Looking among 10 crystals that contain tungsten for a volume per atom of 16.4 Å³ within 0.3 Å³. Volume per atom is calculated for one candidate at a time, with PET-MAD-S 1.6 in UPET 0.3.1. Mean atomic mass is known for all candidates and listed here:

| candidate | mean atomic mass (u) |
|---|---|
| NbWC (P4/nmm) | 96.25 |
| WPb2O5 (C2/m) | 84.78 |
| Ta3W (Cmmm) | 181.67 |
| AgW (Cmmm) | 145.86 |
| TiVWN3 (Amm2) | 54.11 |
| AgW3 (P2/m) | 164.85 |
| Nb2W2CN3 (Cmmm) | 75.94 |
| VWN (Cm) | 82.93 |
| HfWMoC2 (R3m) | 96.46 |
| WGe4PbO8 (P2/m) | 57.83 |

Among crystals that contain tungsten, a higher mean atomic mass has mostly gone with a larger volume per atom in earlier results. The choice follows this.

1. First candidate: HfWMoC2, volume per atom 12.5 Å³.
2. The value lies below the target, and a candidate with a higher mean atomic mass is taken: AgW (145.86 u), which gives 16.4 Å³.

This crystal meets the target of 16.4 Å³ within tolerance. Search ends.